A target elastic constant C11 among crystals of space group P4_2/mmc

Which of 11 crystals of space group P4_2/mmc has an elastic constant C11 of 124.9 GPa, within 6.0 GPa? We answer this one candidate at a time. Each calculation uses r2SCAN in VASP.

From earlier calculations we have the following volumes per atom.

| candidate | volume per atom (Å³) |
|---|---|
| PtSe | 21.7 |
| NiO | 9.7 |
| NiS | 15.6 |
| PbO | 19.7 |
| PdO | 12.5 |
| NiSe | 18.5 |
| SnSe | 30.2 |
| PdS | 18.8 |
| PdSe | 21.9 |
| PtS | 18.7 |
| CuO | 10.8 |

For crystals of space group P4_2/mmc, volumes per atom and elastic constants C11 mostly move in opposite directions in earlier results. So a larger volume per atom points to a lower elastic constant C11. The choice follows this rule.

The first calculation is for PdS. It yields 159.2 GPa. The value is too high. We choose PtSe, whose volume per atom is larger, at 21.7 Å³. It returns 172.5 GPa. PtSe did not behave as expected. Its value moved away from the target. The volume per atom alone does not decide the result. We continue. To bring the value down, we pick a crystal whose volume per atom is larger: PdSe, at 21.9 Å³. The result is 120.8 GPa. This crystal fits. The search is complete after three runs.